At which strain along [0001] under uniaxial stress does the transverse strain of Mg2ZnO3 (P-3m1) come to 0.275 %, within 0.040 %? I tried to answer this with PBEsol calculations in SIESTA. I could only run the calculations at -1.6, -0.8, +0.8 and +1.6 %, so the answer has to come from those settings.

My first run, at +0.8 %, gives -0.173 %. So far the value was too low. It is well established that a crystal that is stretched in one direction usually shrinks across it, so the next setting to try was -0.8 %, and it gave 0.193 %.

That step went the right way but not far enough, so I went further, to -1.6 %. It gives 0.402 %. So the target of 0.275 % cannot be hit with the settings on offer. It lies between the results for the neighbours -1.6 % and -0.8 %, neither within the tolerance. The best of the two is -0.8 %, with 0.193 %. If the value changed in a straight line between them, it would reach the target at about -1.11 %.